### Looking through crystals of two elements for a set band gap

Here are 13 crystals of two elements. We want one whose band gap comes to 7.8 eV, within 0.2 eV. Candidates are calculated one after another with B3LYP in VASP 6.6.1. The crystal structures were relaxed beforehand with PBEsol. Each candidate comes with a known mean atomic mass:

```
candidate,structure,mean atomic mass (u)
SiO2,P3_221,20.0
Mg3Sb2,P-3m1,63.3
Si3N4,P6_3/m,20.0
SnO2,P6_222,50.2
Mg3As2,P-3m1,44.6
Si3N4,P31c,20.0
AlSb,zinc blende,74.4
CsI,CsCl type,129.9
TiO2,I4_1/amd,26.6
In2O3,R-3c,55.5
CsBr,CsCl type,106.4
MgF2,rutile,20.8
GeO2,rutile,34.9
```

In earlier results for crystals of two elements, those with a higher mean atomic mass mostly had a smaller band gap. This rule shapes which candidate comes next.

The first candidate is CsI. Its band gap comes out at 5.4 eV. The result is too low. The next pick is CsBr, with a lower mean atomic mass of 106.4 u. It returns 6.2 eV. The result falls short. We turn to a crystal with a lower mean atomic mass: AlSb, at 74.4 u. Its result is 2.4 eV. With AlSb, the value went the wrong way. The mean atomic mass clearly does not tell the whole story. We continue. Since the value falls short, we look for a lower mean atomic mass and choose SiO2, with 20.0 u. Its result is 7.9 eV. It lies within the tolerance, so this is the crystal that was sought. The search took four runs.